Goal for Li2AlRh (F-43m): find the strain along [110] under uniaxial stress at which its Fermi velocity reaches 7.77 ×10⁵ m/s, within 0.01 ×10⁵ m/s. We calculate this with PBEsol in Elk 10.4.9. Before these calculations, all structures had been relaxed with r2SCAN. The available settings are limited to 0, +1.2, +2.4 and +3.6 %, and the answer must be sought among these.

At 0 % the first run comes out at 7.84 ×10⁵ m/s.

Since the first run already used an extreme setting and its value was too high, the search can only move one way. +2.4 % is next and gives 7.66 ×10⁵ m/s.

Drawing a straight line through the last two points puts the target near +0.9 %. So next is +1.2 %: 7.77 ×10⁵ m/s.

Close enough to 7.77 ×10⁵ m/s, so we're done.